# Determination of the share of Sb replaced by As at which AlSb (zinc blende) attains a target shear modulus

It was to be determined at which share of Sb replaced by As the shear modulus of AlSb (zinc blende) comes to 35.12 GPa within 0.50 GPa. Calculations were performed with MACE at the MACE-MPA-0 level. For this search, computations are limited to the settings 0, 25, 50, 75 and 100 %.

A first calculation was made at 25 %, yielding 26.69 GPa. With the value below the target and only one run available, a second point was required. At 50 %, 28.29 GPa was obtained.

As the last step fell short in the correct direction, the next run was performed at 75 %. It gave 30.45 GPa. Although the change was in the right direction, it was insufficient. A run at 100 %, further on, yielded 35.29 GPa. The target of 35.12 GPa is thus met within the tolerance, and the search is ended after four runs.